Among 8 crystals that contain gallium, I wanted one with a Debye temperature of 609.2 K, to within 20.0 K. The Debye temperature was calculated with PET-MAD-S 1.6 in UPET 0.3.1 for one candidate at a time.

This table gives the mean atomic mass of each candidate, known before the search.

```
candidate      structure  mean atomic mass (u)
Zn4AlGaAg2Se8       Amm2                 75.36
Al3GaPd4              R3                 72.04
Sc2AlGaN4             Cm                 30.33
GaBP2                 Cm                 35.62
AlGaInN3            I4mm                 42.26
GaAlN2             P-4m2                 31.18
AlGa6InSb6As2       Imm2                 90.03
Al3Ga2As3P2          R3m                 50.71
```

For crystals that contain gallium, earlier results point to a pattern: a higher mean atomic mass usually comes with a lower Debye temperature. That is what I went by here.

I started with GaAlN2, which gives 753.4 K. Since the result is above the target, I picked AlGaInN3, with a higher mean atomic mass of 42.26 u. Its result is 598.5 K. This crystal fits the target within the tolerance, and I stopped the search after two runs.